Goal: among 15 crystals of space group I4_1/a, a crystal with an elastic constant C13 of 138.72 GPa (within 5.00 GPa). Each candidate was run singly with PBEsol in Quantum ESPRESSO 7.5.

Known from previous calculations, the volume per atom of the candidates was as follows.

```
candidate  volume per atom (Å³)
SbAsO4                     12.1
InAsO4                     10.9
NaReO4                     13.9
ZrHfO4                     11.0
SrWS4                      25.3
SrWO4                      14.4
SrMoO4                     14.3
ZrSiO4                      9.8
BaWO4                      16.6
MoPbO4                     14.7
ZrGeO4                     10.4
HfGeO4                     10.3
NaIO4                      14.1
WPbO4                      14.8
CaTeO4                     13.0
```

For crystals of space group I4_1/a, earlier results showed volume per atom and elastic constant C13 moving in opposite directions: where the volume per atom was larger, the elastic constant C13 was mostly lower. The candidates were chosen accordingly.

Run 1 was on SrWS4. The elastic constant C13 came to 29.02 GPa. Too low, so a crystal with a smaller volume per atom was taken next: WPbO4 (volume per atom 14.8 Å³). It gave 53.45 GPa. Result too low. Moved to a smaller volume per atom with HfGeO4 (10.3 Å³): 140.65 GPa. Its result lay within the tolerance, so this was the crystal looked for. The search ended after three runs.